Using PET-OMat-S in UPET 0.3.1, I search for the pressure at which the mean nearest-neighbour distance of WSnO5 (I4mm) equals 1.864 Å, within 0.002 Å. The settings at which I am able to carry out runs are 0, 3, 6 and 12 GPa.

I begin at 0 GPa, which gives 1.886 Å. My result is too high at this point. Since pressure usually brings the atoms closer together, the next setting should be 6 GPa. It gives 1.864 Å. This is within the tolerance, so the search ends here.